At what share of As replaced by P does the mean nearest-neighbour distance of Al2SbAs (R3m) come to 2.466 Å, within 0.004 Å? Calculations with MACE-MPA-0 in MACE answer this. Values exist only at 0, 25, 50, 75 and 100 %, with no intermediate settings.

Run one, at 25 %, gives 2.496 Å. As the value is too high and the trend unknown, a second run at 75 % yields 2.464 Å.

The target of 2.466 Å is thus met within the tolerance. The exact target of 2.466 Å corresponds, by interpolation, to about 71.9 %.